# Search over strain along [0001] under uniaxial stress for a target volume per atom in AlCuO2 (R-3m)

The aim is to find the strain along [0001] under uniaxial stress that brings the volume per atom of AlCuO2 (R-3m) to 9.77 Å³, within 0.01 Å³. We answer this with rigid-ion Morse in LAMMPS 22 Jul 2025. The available settings are limited to -2, -1, 0, +1 and +2 %.

A first run at -2 % gives a value of 9.71 Å³. The current value is too low. Since stretching a crystal usually gives it more volume, the next run uses 0 % and gives 9.84 Å³. From a straight line through the two most recent runs, the target lies at roughly -1.1 %. At -1 %, the closest available setting, we find 9.77 Å³. This satisfies the tolerance, and the search concludes.